# Which of the crystals of space group R32 has the wanted minimum direct gap

Among 10 crystals of space group R32, which one has a minimum direct gap of 4.419 eV, within 0.090 eV? Calculations with PBE in CP2K check one candidate at a time.

The table below gives the formation energy for each candidate. The values come from earlier calculations.

```
candidate  formation energy (eV/atom)
LaYAl2O6                      -3.2450
CaZrAl2O6                     -3.0505
YAl2InO6                      -2.7002
SrZrAl2O6                     -2.9841
MgZrAl2O6                     -2.9398
ScInO3                        -2.4858
ZrAl2PbO6                     -2.5204
ScAlO3                        -3.1834
BaTiAl2O6                     -2.6724
Ca2SiCO6                      -2.4837
```

For crystals of space group R32, those with a higher formation energy mostly have a smaller minimum direct gap. This guides the choice.

First candidate: MgZrAl2O6. Result: 3.808 eV. This is too low, so we need a lower formation energy. ScAlO3 has -3.1834 eV/atom. Its result is 4.425 eV. The result meets 4.419 eV. This is the crystal we sought, found after two runs.